**Search among crystals of space group Pnnm for a crystal with a prescribed band gap**

The question addressed was which of 8 crystals of space group Pnnm attains a band gap of 1.15 eV, within 0.05 eV. The band gap was calculated successively for single candidates, using PBE with the unnamed code. Values of formation energy from earlier calculations are collected below for all candidates.

| candidate | formation energy (eV/atom) |
|---|---|
| PtGe2 | −0.341 |
| SiGe2 | 0.297 |
| La4Se3N2 | −1.835 |
| La4S3N2 | −1.932 |
| Ge2Sn | 0.280 |
| RuS2 | −0.542 |
| CrSb2 | 0.104 |
| La4Te3N2 | −1.562 |

In earlier results for crystals of space group Pnnm, candidates with a higher formation energy mostly showed a smaller band gap. The search is directed accordingly.

The search was started with PtGe2. Its band gap was found to be 0.00 eV.

The value falls short of the target. Accordingly, La4Se3N2, whose formation energy is lower at −1.835 eV/atom, was calculated next and yielded 1.14 eV.

The target of 1.15 eV is thus met within the tolerance, and the search is concluded after two runs.